Search among crystals of space group P4/mmm that contain platinum for a target degree of spin polarisation near the Fermi level

This entry searches 10 crystals of space group P4/mmm that contain platinum for one with a degree of spin polarisation near the Fermi level of 34 %, within 2 %. Candidates are calculated one by one with PBE in VASP 6.6.1.

Volume per atom for each candidate, from earlier calculations:

```
candidate,volume per atom (Å³)
Fe3Ni2Pt,12.30
Ni2PdPt,13.32
Mn2PdPt,15.22
Mn5Co3Pt2,12.94
MnFePt2,14.50
Fe2Ni5Pt3,12.67
FeNi6Pt,11.66
Co2PdPt,13.41
NiPt2Ru,14.05
Ti6PdPt,16.18
```

For crystals of space group P4/mmm that contain platinum, earlier results indicate that the degree of spin polarisation near the Fermi level is mostly lower where the volume per atom is larger. The search uses this to decide which candidate to try. The search starts with Ti6PdPt. The result is 10 %. That is too low. So the next candidate has a smaller volume per atom: MnFePt2, with 14.50 Å³. It gives 36 %. That matches 34 %. Search done after two runs.